### Matching a required band gap within a set of crystals of space group P1

Let us find, among 15 crystals of space group P1, one whose band gap is 0.45 eV within 0.10 eV. We calculate the candidates one by one with PBEsol in VASP 6.6.1. To guide the choice, we use the mean atomic mass, which is known for all candidates:

| candidate | mean atomic mass (u) |
|---|---|
| Al2GaIn3As4P2 | 69.1 |
| SiGe3As4O2 | 57.8 |
| Li4Al2Ga2Te5Se3 | 68.5 |
| MgZn3Si4N8 | 27.8 |
| Ba2PbAs2O8 | 58.4 |
| Al3PdPt3Ge | 105.7 |
| ScTiInSiO7 | 31.6 |
| Al3GaTe2Se2S2 | 62.8 |
| ZnCu2SnTe3S | 90.8 |
| Mg2Ag4Ge2Te5S3 | 85.0 |
| Al4Cu4Te3SeS4 | 59.5 |
| Y2Sc2InN5 | 45.3 |
| SiSeS | 46.4 |
| Zn4Si2GeSnN8 | 38.8 |
| MgZnIn2Si2N6 | 38.3 |

Earlier results for crystals of space group P1 show that those with a higher mean atomic mass mostly have a smaller band gap. We use this to guide the choice.

The first candidate is Al3GaTe2Se2S2. Its band gap comes out as 1.77 eV. That's above the target. Next is Mg2Ag4Ge2Te5S3, whose mean atomic mass is higher at 85.0 u, and it gives 0.40 eV. So this crystal is the one we were looking for.